## Adjustment of the band gap of Y2SiGeO7 (Pm) by variation of biaxial strain in the (001) plane

At which biaxial strain in the (001) plane does Y2SiGeO7 (Pm) attain a band gap of 4.194 eV, within 0.004 eV? The question was addressed by a series of PBE calculations in VASP. Calculations are available only at -2, -1, 0, +1 and +2 %.

At 0 %, the first calculation yielded 4.175 eV. Being below the target, this value calls for a second run to show which way to go. At +2 %, 4.113 eV was obtained. Joining the last two results by a straight line puts the target at roughly -0.6 %. At -1 %, the nearest available setting, the result was 4.194 eV. This lies within the tolerance, and the search was completed.

The sequence of runs is reproduced in the table that follows.

| strain (%) | band gap (eV) |
|---|---|
| 0 | 4.175 |
| 2 | 4.113 |
| -1 | 4.194 |